Search over 10 crystals that contain vanadium for a phonon-limited resistivity at 300 K of 5.94 μΩ cm, to within 0.50 μΩ cm. Calculations: r2SCAN in the unnamed plane-wave code, one crystal at a time. Earlier calculations already give the Fermi velocity of every candidate. Listed below.

```
candidate,structure,mean Fermi velocity (×10⁵ m/s)
V2GaC,R3m,3.262
V3W,P4/mmm,4.021
V2In,I4/mmm,3.804
V2CN,P-6m2,4.199
VW,Cmmm,4.974
VW,CsCl type,5.782
VRe,CsCl type,5.268
VMoC,P3m1,4.852
VMo3,Immm,6.881
VMo,CsCl type,6.678
```

In earlier results for crystals that contain vanadium, a lower phonon-limited resistivity at 300 K was mostly found together with a higher Fermi velocity. This steers the choice.

The first crystal calculated is VW (Cmmm), giving 8.91 μΩ cm. Too high, so next a crystal with a higher Fermi velocity: VW (CsCl type) (Fermi velocity 5.782 ×10⁵ m/s), which gives 7.95 μΩ cm. Going to a higher Fermi velocity because the value is too high: VMo, Fermi velocity 6.678 ×10⁵ m/s, result 5.78 μΩ cm. This crystal meets the target of 5.94 μΩ cm. Search ended after three runs.